At which pressure does the lattice parameter a of Sn3PbS4 (R-3m) reach 4.0390 Å, within 0.0060 Å? Calculations with r2SCAN in VASP can answer this. Runs were possible at a fixed set of settings only. These were 0, 1.5, 3, 4.5 and 6 GPa.

The first run is at 0 GPa. It gives 4.1278 Å. The current value is too high. Here the physics helps, since pressure usually shortens the lattice parameters. The next setting is therefore 3 GPa. It gives 4.0644 Å. Fitting a straight line to the last two runs gives about 4.2 GPa. So the next run is at 4.5 GPa. It gives 4.0368 Å. The value is within the tolerance. No further runs are needed.